# Au5Sn (R32): the pressure required for a given change in volume per atom

The question was at which pressure the change in volume per atom of Au5Sn (R32) reaches -3.38 %, within 0.40 %. It was answered by calculations with rev-vdW-DF2 in VASP 6.6.1. The settings at which runs are possible are limited to 5, 10, 15 and 20 GPa.

The first run, at 15 GPa, gave -8.58 %. Too low a value was obtained, and one run does not show which way to go. A second run at 20 GPa gave -10.60 %. A straight line through the last two results gives about 2.1 GPa for the target. The nearest available setting is 5 GPa, which gave -3.44 %. The target of -3.38 % is met within the tolerance, so no further runs were needed.